### Target transverse strain for ScAlO3 (R3m): a search over the strain along [11-20] under uniaxial stress

I looked for the strain along [11-20] under uniaxial stress at which the transverse strain of ScAlO3 (R3m) reaches -0.56 %, within 0.07 %, by calculating it with rigid-ion Morse in LAMMPS 22 Jul 2025. Only -2, -1, +1 and +2 % can be used as settings.

The first run, at -2 %, gives 0.68 %. The value so far is too high. Since a crystal that is stretched in one direction usually shrinks across it, I moved to +1 %, which gave -0.35 %.

A linear estimate from the last two points gives about +1.6 %, so I chose the nearest available setting, +2 %. This yields -0.70 %. No available setting meets the tolerance. The target of -0.56 % lies between the results for +1 % and +2 %, which are neighbouring settings, but neither is close enough. The closer of the two is +2 %, with -0.70 %. A straight line between the two results reaches the target at about +1.6 %.